The goal is a mean nearest-neighbour distance of 2.3374 Å, with a tolerance of 0.0200 Å, among 11 crystals that contain cadmium. We work through them one by one with r2SCAN calculations in VASP. What we already know for every candidate is the mean atomic mass, listed here.

```
candidate       structure  mean atomic mass (u)
ZnCdSnO3             Pmm2                    57
Ti2CdC           P6_3/mmc                    55
Zn3CdSi2Ge2O12         P1                    35
MgCdSeS              Pmm2                    62
Mg3CdSeS3             R3m                    45
MgCd5S6              P31m                    65
AlInCd2O5        P6_3/mmc                    50
BeCd3SeS3             R3m                    65
ZnCd6Te6Se             Cm                   113
MgCd4HgS6              Cm                    72
Cd2AsP3                C2                    65
```

For crystals that contain cadmium, the mean atomic mass and the mean nearest-neighbour distance have mostly risen together in earlier results: a higher mean atomic mass, a larger mean nearest-neighbour distance. That tells us where to look next. For the first run we take MgCd4HgS6 and get 2.5153 Å. Since that's too high, we look for a lower mean atomic mass. For Ti2CdC the mean atomic mass is 55 u, and the result is 2.3499 Å. That meets the target of 2.3374 Å within the tolerance, so this crystal is the answer. The search took two runs.